H3C4N (P-1): density controlled by pressure

At which pressure does H3C4N (P-1) attain a density of 1.53 g/cm³, to within 0.01 g/cm³? This was determined from rVV10 calculations performed with Quantum ESPRESSO. Calculations are available only at the following settings: 0, 0.5, 1 and 1.5 GPa.

At 1 GPa, the calculation gives 1.50 g/cm³. Because pressure raises the density, a value that is too low indicates on which side the target lies. The next run was therefore made at 1.5 GPa and yielded 1.54 g/cm³. With the target of 1.53 g/cm³ reproduced within the tolerance, the search is complete.